For WSi2 (I4/mmm), the biaxial strain in the (001) plane giving a density of 9.780 g/cm³, to within 0.020 g/cm³, was sought through a series of calculations with PBEsol in VASP. The available settings were limited to -1, -0.5, 0, +0.5 and +1 %, and no runs were made at other values.

A first calculation at 0 % yielded 9.929 g/cm³. The result up to this point was too high. Because stretching a crystal usually lowers its density, the setting was changed to +1 %. This gave 9.768 g/cm³. This was within the tolerance, and the search ended. Interpolation between the runs placed the exact value of 9.780 g/cm³ at roughly +0.925 %.